Out of 11 crystals with the rock-salt structure, which one has an elastic constant C12 of 32.71 GPa (within 5.00 GPa)? To find out, we calculated the elastic constant C12 for the candidates one after the other, using LDA in VASP.

Here are the volumes per atom of all the candidates, as found in earlier calculations.

```
candidate  volume per atom (Å³)
ScAs                     19.308
CdO                      12.619
LiCl                     15.383
ZrS                      16.995
SnSe                     25.720
MgS                      16.902
InN                      12.267
TaC                      10.830
KH                       20.484
CeTe                     29.665
TiGe                     16.358
```

Among crystals with the rock-salt structure, earlier results show that a lower elastic constant C12 is mostly found where the volume per atom is larger. This guided our choice. First we calculated TaC: 136.17 GPa. The result is too high. KH, with a volume per atom of 20.484 Å³, is a candidate with a larger volume per atom, and it gives 6.43 GPa. Following a straight line through the last two points, the target should be at a volume per atom of roughly 18.528 Å³. ScAs (19.308 Å³) is the closest remaining candidate, and it gives 34.59 GPa. That is close enough, so this is the one.